The question here is which of 10 crystals that contain lanthanum has a formation energy of −2.263 eV/atom, within 0.060 eV/atom, where the formation energy is calculated with WC in Quantum ESPRESSO one candidate at a time.

The mean atomic mass is already known for every candidate and is listed below.

```
candidate         mean atomic mass (u)
LaS (rock salt)                   85.5
LaTe (rock salt)                 133.3
La2ScAlO6 (R-3)                   44.6
La3Te2S (I4/mmm)                 117.3
La3InO (Pm-3m)                   109.5
LaN (rock salt)                   76.5
La2AlInO6 (R-3)                   51.6
LaAu2 (P6/mmm)                   177.6
LaSe (rock salt)                 108.9
LaNbO4 (P-4m2)                    49.3
```

Since earlier results for crystals that contain lanthanum show that those with a higher mean atomic mass mostly have a higher formation energy, we let the mean atomic mass guide which candidate comes next.

Starting with La2ScAlO6, the formation energy is −3.492 eV/atom. Below target. A candidate with a higher mean atomic mass is taken: LaSe, mean atomic mass = 108.9 u, giving −2.024 eV/atom. That is too high, so a crystal with a lower mean atomic mass is next: LaS, whose mean atomic mass is 85.5 u. It gives −2.245 eV/atom. This crystal therefore fulfils the search, which ends after three runs.